**Transverse speed of sound of BaTe (rock salt) as a function of share of Ba replaced by Sr**

The question is this. At what share of Ba replaced by Sr does the transverse speed of sound of BaTe (rock salt) reach 1.89 km/s, within 0.01 km/s? We answer it with PBEsol calculations in VASP. Only a fixed set of settings is allowed: 0, 25, 50, 75 and 100 %.

The first run is at 50 %. It gives 1.95 km/s. The result lies above the target, and one run gives no direction. So we also run at 75 %, which gives 2.02 km/s. Fit a straight line to the last two points. It meets the target at about 29 %. So the next run is at 25 %, the nearest setting, and gives 1.89 km/s. The result falls within the tolerance. No further runs are needed.